## Search over the biaxial strain in the (0001) plane for a desired volume per atom of Zr (hcp)

For Zr (hcp), the aim is a volume per atom of 22.2 Å³ within 0.1 Å³. The biaxial strain in the (0001) plane is varied, and each setting is calculated with PBEsol in the unnamed plane-wave code. We were able to run the calculations at -1, 0, +1 and +2 %, and at no other settings.

We begin at 0 %, which yields 22.5 Å³.

Because stretching a crystal usually gives it more volume, a result that is too high tells us which side of the range to try next. We therefore choose −1 % and obtain 22.2 Å³. This is within the tolerance of the target, so the search ends here.